Goal: a Fermi velocity of 15.08 ×10⁵ m/s ± 0.01 ×10⁵ m/s for Al (fcc), by varying the shear strain between [001] and [110]. Calculations: LDA, CP2K. Runs are possible only at 0, +1.12, +2.25 and +3.38 %.

A first run at 0 % yields 15.13 ×10⁵ m/s. With the extreme setting the value is too high, which leaves settings on one side only. +2.25 % comes next and gives 15.01 ×10⁵ m/s. Drawing a straight line through the last two results gives roughly +0.9 %. The closest setting, +1.12 %, yields 15.08 ×10⁵ m/s. This lies within the tolerance. Done after three runs.